Which biaxial strain in the (001) plane brings Mg3ZnO4 (C2/m) to the set minimum direct gap

The question is at which biaxial strain in the (001) plane the minimum direct gap of Mg3ZnO4 (C2/m) comes to 3.39 eV, within 0.01 eV. It is settled by PBE calculations run in VASP. We can run at 0, +0.5, +1 and +1.5 %, nothing in between.

The first run, at 0 %, gives 3.47 eV. Since the first run was at the end of the range and already came out too high, the search can move in one direction only. +1 % gives 3.31 eV. By a straight line through the last two points, the target lies at about +0.50 %. The run at +0.5 %, the closest setting available, gives 3.39 eV. This is within the tolerance, so the search ends.